The thickness of a film with (010) faces at which HfTiN (Cmmm) reaches the wanted density of states near the Fermi level

Our aim was to tune the thickness of a film with (010) faces until the density of states near the Fermi level of HfTiN (Cmmm) came within 0.010 states/eV per atom of 0.981 states/eV per atom. All runs were done in CP2K 2026.2 with rev-vdW-DF2. The geometries were relaxed first, using PBEsol, and then kept fixed for these calculations. The calculations could be done at 3.7, 7.5, 11.2 and 14.9 Å only.

At 14.9 Å, the result is 0.755 states/eV per atom. The value from the first run, at the extreme setting, was too low. With only one direction left to go, we moved on to 11.2 Å. This run gave 0.826 states/eV per atom. The last step went the right way but not far enough, so we went on to 3.7 Å. It gives 0.980 states/eV per atom. We stopped here, since this result is within the tolerance. In total the search took three runs.

The table that follows gives each of these runs in the order they were performed.

| thickness (Å) | DOS within 0.2 eV of the Fermi level (states/eV per atom) |
|---|---|
| 14.9 | 0.755 |
| 11.2 | 0.826 |
| 3.7 | 0.980 |